Which of 9 crystals that contain molybdenum has a transverse speed of sound of 2.51 km/s, to within 0.06 km/s? We calculate the transverse speed of sound for one candidate at a time, using PET-OMat-S in UPET 0.3.1.

Earlier calculations give the volume per atom for every candidate, as shown here.

```
candidate   structure  volume per atom (Å³)
PdMoGe2          P2_1                15.715
Fe2WMoO8           P2                11.700
RhRu3W2Mo2         Pm                14.906
Nb2Cr3Mo         R-3m                14.852
ZrTiMo2O8        C222                13.329
TiCo3Rh3Mo       P4mm                12.931
TiNb2MoN4        P3m1                10.519
VMo7C4           P3m1                12.385
ZrMnOsMo        I-4m2                15.647
```

A helpful pattern from earlier results on crystals that contain molybdenum is that a larger volume per atom usually comes with a lower transverse speed of sound. We follow it when choosing. We start with TiNb2MoN4, whose transverse speed of sound comes out as 5.11 km/s. The result is above the target, so the next candidate should have a larger volume per atom. We choose PdMoGe2, with 15.715 Å³, and get 2.39 km/s. The last two results define a straight line that reaches the target at a volume per atom of about 15.486 Å³. ZrMnOsMo, with 15.647 Å³, is the closest of the remaining crystals, and it gives 2.29 km/s. This time the rule of thumb fails: ZrMnOsMo is further from the target than before. So volume per atom is not all that counts, and we keep going. Since the value is too low, we look for a smaller volume per atom. RhRu3W2Mo2 has 14.906 Å³, and its result is 2.46 km/s. That is close enough to the target of 2.51 km/s, so the search ends with this crystal.